### Target mean nearest-neighbour distance of AlBPN (P3m1): scan in share of P replaced by Sb

Calculations with GPAW at the PBEsol level are used to find the share of P replaced by Sb at which AlBPN (P3m1) has a mean nearest-neighbour distance of 1.79 Å ± 0.01 Å. Calculations are available only at 0, 33.3, 66.7 and 100 %.

Run 1: 100 %, result 1.85 Å. 66.7 % is run second. The first run used an extreme setting and gave too high a value, which leaves only settings on one side. The value for 66.7 % is 1.82 Å. A linear estimate based on the last two runs gives 33 %. The closest available setting is 33.3 %. It yields 1.79 Å. This value meets the target within the tolerance, and the search is finished after three runs.

The following table lists every run described above, in order of execution.

```
share replaced (%)  mean nearest-neighbour distance (Å)
100                                                1.85
66.7                                               1.82
33.3                                               1.79
```